## Finding a target Debye temperature among crystals of space group P-43m

Here we search 14 crystals of space group P-43m for a Debye temperature of 145.3 K, allowing 20.0 K. The calculations use PET-OMat-S in UPET and treat one candidate at a time.

Below, the candidates are listed with their mean atomic mass, which we know beforehand.

| candidate | mean atomic mass (u) |
|---|---|
| Hg4Te3Se | 158.0 |
| Al4AsP3 | 34.5 |
| Mg4MnN4 | 23.1 |
| ZnHg3Se4 | 122.9 |
| Si7C | 26.1 |
| Mn4Fe7RhSi4 | 51.6 |
| Ge5C3 | 49.9 |
| GaIn3As4 | 89.2 |
| V3MnFe4Co4Si4 | 48.7 |
| Ga4SbP3 | 61.7 |
| Ga3InP4 | 56.0 |
| Zn4TeSe3 | 78.3 |
| MnPtSb | 123.9 |
| Si7Sn | 39.4 |

In earlier results for crystals of space group P-43m, crystals whose mean atomic mass is higher mostly have a Debye temperature that is lower. This gives us a reasonable order in which to try the candidates. We begin with Ga3InP4, which gives 370.6 K. This is too high, so we turn to a crystal with a higher mean atomic mass: ZnHg3Se4, whose mean atomic mass is 122.9 u. It gives 167.3 K. From a linear estimate based on the last two runs, the target should lie at a mean atomic mass near 130.1 u. The closest candidate left is MnPtSb, with 123.9 u. Its result is 195.4 K. For MnPtSb, the value went the wrong way, contrary to the rule of thumb. The mean atomic mass evidently does not decide everything, and the search goes on. We are above the target, and a crystal with a higher mean atomic mass comes next: Hg4Te3Se, at 158.0 u. Its result is 141.2 K. The result lies within the tolerance, which makes this the crystal sought. No further candidates need to be checked.